Lattice parameter c of TiMo7 (Cmmm) versus share of Mo replaced by Nb: search for a target value

Target: a lattice parameter c of 4.4255 Å for TiMo7 (Cmmm), within 0.0020 Å. The share of Mo replaced by Nb is varied, and each run is calculated with PET-OMAD-S in UPET. Only the settings 0, 3.57, 7.14 and 14.29 % are accessible to the calculations.

The run at 3.57 % comes first and gives 4.4302 Å.

The result exceeds the target, but one run cannot show the direction. A second run, at 0 %, yields 4.4221 Å.

The target of 4.4255 Å lies between the results for 0 % and 3.57 %, which are neighbouring settings, yet neither result is within tolerance. The search ends without a match. The nearest result, 4.4221 Å, comes from 0 %. Linear interpolation places the target at about 1.5 %.